## Finding the strain along [100] under uniaxial stress that gives LaAl2BiO6 (P4_2/mcm) a chosen volume per atom

At which strain along [100] under uniaxial stress does the volume per atom of LaAl2BiO6 (P4_2/mcm) come to 10.82 Å³, within 0.01 Å³? This is answered with PBEsol in VASP. Runs are available only at 0, +0.5, +1 and +1.5 %.

The first run, at 0 %, gives 10.73 Å³. The next run uses +0.5 % and gives 10.76 Å³. This choice follows from the last result, which was too low, and from the fact that stretching a crystal usually gives it more volume. A straight line through the last two runs reaches the target at about +1.50 %. The nearest setting available is +1.5 %. It gives 10.82 Å³. The target is met at +1.5 %, with 10.82 Å³. In total, three runs were made.